Here we search for the share of Si replaced by In at which the distance to the site's neighbours of W3MoSi4Ge4 (I4mm) equals 2.7744 Å to within 0.0060 Å, using r2SCAN in the unnamed code. The workflow supports runs at 0, 5, 12.5 and 25 % and at no other settings.

The starting point is 0 %, with a result of 2.6658 Å. A first run at the outermost setting gave a value that was too low. The only way to go from there is toward the other end, so we tried 5 % next and got 2.7489 Å. The last step went the right way but not far enough, so we go further, to 12.5 %. That gives 2.7551 Å. The direction was right, the distance too short. A run further along at 25 % gives 2.7768 Å. That is inside the tolerance for a target of 2.7744 Å, so we stop after four runs.